The task is to find, among 12 crystals of space group Amm2, one with a shear modulus of 56.69 GPa (within 3.00 GPa). Candidates are calculated one by one using PBE in VASP. Here is the mean nearest-neighbour distance of each candidate, from earlier calculations.

| candidate | mean nearest-neighbour distance (Å) |
|---|---|
| Al4Sb3As | 2.60 |
| Ta2NbCN2 | 2.12 |
| Zr3Ru2WSi3 | 2.59 |
| Al4BiP3 | 2.43 |
| In4SbAsP2 | 2.64 |
| Ca2ZnPt | 2.82 |
| Ba2TiPbO6 | 2.14 |
| NiPdGe | 2.42 |
| Ga4SbAsP2 | 2.45 |
| Li8SiGeO8 | 1.82 |
| Al12SbAsP10 | 2.40 |
| Al4SbAsP2 | 2.45 |

We can use a trend seen before in crystals of space group Amm2: a larger mean nearest-neighbour distance mostly comes with a lower shear modulus. It points to the next candidate. The first candidate is NiPdGe. Its shear modulus comes out at 41.89 GPa. The last result sits below the target. Next comes Al12SbAsP10, with its smaller mean nearest-neighbour distance of 2.40 Å, and it gives 44.52 GPa. The value falls short, so we pick Ba2TiPbO6, with a smaller mean nearest-neighbour distance of 2.14 Å. Its result is 56.66 GPa. That matches 56.69 GPa within the tolerance, so this is our crystal.